Among 14 crystals of space group I4/mmm, one is sought whose minimum direct gap equals 1.5 eV within 0.1 eV. The candidates are calculated one after the other with HSEsol in VASP 6.6.1. All calculations use crystal structures that had previously been relaxed with PBEsol.

For each candidate, the already known mean atomic mass is listed below.

```json
[
  {"candidate": "Sr2TiO4", "mean atomic mass (u)": 41.01},
  {"candidate": "SnPb4Te5", "mean atomic mass (u)": 158.55},
  {"candidate": "Pb5Te4S", "mean atomic mass (u)": 157.85},
  {"candidate": "Mg4Sb2O", "mean atomic mass (u)": 50.96},
  {"candidate": "TiPb2O4", "mean atomic mass (u)": 75.18},
  {"candidate": "SnPb4Se5", "mean atomic mass (u)": 134.24},
  {"candidate": "Ba4Zr2SnPbO12", "mean atomic mass (u)": 62.48},
  {"candidate": "Sc2InN3", "mean atomic mass (u)": 41.13},
  {"candidate": "Sc2SeO2", "mean atomic mass (u)": 40.18},
  {"candidate": "BaCu2S2", "mean atomic mass (u)": 65.71},
  {"candidate": "Pb5Te3S2", "mean atomic mass (u)": 148.29},
  {"candidate": "Li3ICl2", "mean atomic mass (u)": 36.44},
  {"candidate": "Ca2ZnN2", "mean atomic mass (u)": 34.71},
  {"candidate": "Bi2SO2", "mean atomic mass (u)": 96.40}
]
```

Among crystals of space group I4/mmm, the minimum direct gap has in earlier results mostly fallen as the mean atomic mass rises, and the search is guided accordingly.

Starting with Ca2ZnN2, the calculated minimum direct gap is 2.0 eV.

The result lies above the target. The next choice is therefore Mg4Sb2O, whose mean atomic mass of 50.96 u is higher. Its result is 1.5 eV.

As this agrees with the target value of 1.5 eV within the tolerance, this crystal is the one sought.